### The pressure that gives Na2Bi2SO3 (Imm2) a chosen mean nearest-neighbour distance

The target is a mean nearest-neighbour distance of 2.338 Å for Na2Bi2SO3 (Imm2), within 0.001 Å. The setting to vary is pressure. Each run uses MACE-MPA-0 in MACE. The settings at which a calculation may be performed are restricted to 0, 1, 2 and 4 GPa.

The first run is at 0 GPa. It gives 2.350 Å.

So far the result was too high. It is known that pressure usually brings the atoms closer together. That pointed to 2 GPa as the next setting. The run gave 2.338 Å.

This result is within the tolerance. In total the search used two runs.